Which share of Sn replaced by Hf brings the lattice parameter a of SnS2 (Fd-3m) to 10.3311 Å, give or take 0.0100 Å? Runs with PBEsol in SIESTA settle it. The available runs cover 0, 25, 50, 75 and 100 % and nothing in between.

The first run, at 75 %, gives 10.2657 Å.
The value is below the target. One point gives no direction, so we try 50 % next and get 10.3260 Å.
This lies close enough to the target to end the search.